## Screening films with (11-20) faces by ionisation energy

Here the task is to find, among 13 films with (11-20) faces, a crystal whose ionisation energy is 4.980 eV, with a tolerance of 0.100 eV. Each candidate is calculated separately with PBE, running VASP 6.6.1. For each candidate the band gap is already available from earlier calculations. I list them here.

```
candidate,crystal structure,film,band gap (eV)
Sc2SeC(11-20),P3m1,5.7 Å,0.9
HgCdSe2(11-20),P3m1,4.4 Å,1.7
BeCdTeSe(11-20),P3m1,6.2 Å,2.0
MgZrN2(11-20),R-3m,8.0 Å,0.8
AlGa2P3(11-20),P3m1,7.8 Å,1.3
PbSbAsO6(11-20),P312,5.2 Å,2.7
Sr2H3I(11-20),P-3m1,10.6 Å,2.4
GaIn2Sb2As(11-20),P3m1,4.5 Å,1.1
ScGaIn2N4(11-20),–,"7 Å, Ga at the surface",1.3
Al3AsP2(11-20),P3m1,7.9 Å,1.3
LiTaO3(11-20),R-3,5.3 Å,4.0
Ga2PN(11-20),R3m,7.1 Å,1.0
MgZnSe2(11-20),R3m,8.3 Å,2.2
```

I rely on a pattern seen earlier for films with (11-20) faces: those with a larger band gap mostly show a higher ionisation energy. I start with MgZnSe2(11-20), whose ionisation energy comes out at 5.976 eV. That is too high, so I turn to a crystal with a smaller band gap: AlGa2P3(11-20), at 1.3 eV. It gives 5.511 eV. Since the value lies above the target, I choose a crystal with a smaller band gap. This is Sc2SeC(11-20) (0.9 eV), which gives 3.664 eV. From a linear estimate based on the last two results, the target should lie near a band gap of 1.2 eV. The closest remaining candidate is GaIn2Sb2As(11-20) (1.1 eV). It gives 4.921 eV. This is near enough to 4.980 eV, and I take this crystal as the one sought.